The task is to locate the biaxial strain in its plane at which NiIBr (single layer) reaches a mean nearest-neighbour distance of 2.6658 Å, with a tolerance of 0.0020 Å. Calculations were done with PBE in SIESTA. Only the following settings can be checked: 0, +1, +2 and +4 %.

A first calculation at 0 % returns 2.6414 Å. The value so far is too low. Since stretching a crystal usually moves its atoms apart, the next run moves to +2 %, which gives 2.6650 Å. The result meets the target (2.6658 Å) within tolerance. Search complete.